Dependence of the mean nearest-neighbour distance of Si5PbN8 (R-3m) on biaxial strain in the (0001) plane

This section finds the biaxial strain in the (0001) plane giving Si5PbN8 (R-3m) a mean nearest-neighbour distance of 1.8867 Å, within 0.0020 Å, using PBE calculations in VASP 6.6.1. The permitted settings are 0, +1.5, +3 and +4.5 %. No other values can be requested.

The first run, at 0 %, gives 1.8714 Å.

+1.5 % is chosen next. The value so far is too low, and stretching a crystal usually moves its atoms apart. The run with +1.5 % gives 1.8877 Å. This value meets the target within the tolerance, and the search is finished after two runs.